Target: density of 8.0 g/cm³ (tolerance 0.2 g/cm³). Candidates: 8 crystals of space group P4/nmm that contain antimony. Method: PBE, CP2K, one candidate per run. Mean atomic mass is already known for each candidate:

| candidate | mean atomic mass (u) |
|---|---|
| ZrGeSb | 95.2 |
| LiZnSb | 64.7 |
| NaZnSb | 70.0 |
| NaMgSb | 56.4 |
| LaAgBiSb | 144.4 |
| ZnHgSb | 129.2 |
| NaSnSb | 87.8 |
| LaPdBiSb | 144.0 |

Trend used for selection, valid for crystals of space group P4/nmm that contain antimony: a higher mean atomic mass usually goes with a higher density, according to earlier results. The first candidate is LiZnSb. Its density is 5.1 g/cm³. The result falls short of the target. The next choice, ZnHgSb, has a higher mean atomic mass of 129.2 u and gives 8.0 g/cm³. The result matches 8.0 g/cm³, so this crystal is the one sought. The search ends after two runs.